Which biaxial strain in the (110) plane gives AlP (zinc blende) the minimum direct gap I wanted

I searched for the biaxial strain in the (110) plane at which the minimum direct gap of AlP (zinc blende) comes to 2.927 eV, with a tolerance of 0.020 eV, running PBE in GPAW. The only settings I can do runs at are -0.8, 0, +0.8 and +1.6 %.

I started at 0 % and got 3.102 eV. That is too high, and one run doesn't tell me which way to go, so I made a second run at +0.8 %. It gives 2.934 eV. This is close enough to 2.927 eV, so no further runs were needed.